## Choosing the strain along [1-100] under uniaxial stress for Ni (hcp) to reach a set density

Which strain along [1-100] under uniaxial stress gives Ni (hcp) a density of 9.70 g/cm³, within 0.01 g/cm³? To find out, we ran LDA calculations in CP2K 2026.2 at several settings. The calculations are restricted to the following settings: -1.6, -0.8, 0, +0.8 and +1.6 %.

The first run, at 0 %, gives 9.64 g/cm³.

With the value too low, the choice of the next setting follows from the fact that stretching a crystal usually lowers its density. Accordingly, −1.6 % is tried next, and it yields 9.70 g/cm³.

This is within the tolerance, and the search ends with two runs in total.